The biaxial strain in the (0001) plane at which GaAlN2 (P3m1) reaches a target mean nearest-neighbour distance

At which biaxial strain in the (0001) plane does the mean nearest-neighbour distance of GaAlN2 (P3m1) come to 1.924 Å? We accept results within 0.001 Å. The calculations use PBE in VASP. Only the following settings are possible for the runs: -3, -2, -1 and 0 %.

At -3 %, the first run gives 1.897 Å.

The value so far is too low. We know that stretching a crystal usually moves its atoms apart. So the next run used -2 %. It gave 1.907 Å.

We draw a straight line through the last two results. It meets the target at about -0.3 %. So we run at 0 %, the closest available setting, and get 1.924 Å.

So the target of 1.924 Å is met within the tolerance. It took three runs.